**Screening of crystals that contain calcium for a chosen volume per atom**

To find which of 14 crystals that contain calcium has a volume per atom of 11.188 Å³ within 0.800 Å³, I calculated the candidates one by one using VASP at the PBE level.

Below, each candidate is listed with its mean atomic mass, which is already known.

| candidate | structure | mean atomic mass (u) |
|---|---|---|
| Ca4Bi2O | I4/mmm | 84.9 |
| CaZnSe2 | P3m1 | 65.8 |
| CaMn2Pb2 | I4/mmm | 112.9 |
| SrCaTiRuO6 | P4mm | 37.3 |
| CaCu3Ru4O12 | Im-3 | 41.3 |
| CsCaI2Cl | P4/mmm | 92.4 |
| CaCoSb | Pmc2_1 | 73.6 |
| Ca3LaGe8 | P-4m2 | 70.0 |
| CaCoGe2 | Immm | 61.1 |
| CaCu3Os4O12 | Im-3 | 59.2 |
| CaMgGeSe3 | P-6 | 62.3 |
| CaSiO3 | cubic perovskite | 23.2 |
| CaLiAlHg | F-43m | 68.6 |
| CaOsSe3 | I4/mcm | 93.4 |

The choice was guided by earlier results for crystals that contain calcium, in which a higher mean atomic mass mostly came with a larger volume per atom.

I began with Ca4Bi2O, which gave 26.973 Å³. With the result too high, a lower mean atomic mass was called for, and CaCu3Ru4O12 (41.3 u) came next, giving 10.425 Å³. The calculation for CaCu3Ru4O12 gave 10.425 Å³, which meets the target of 11.188 Å³.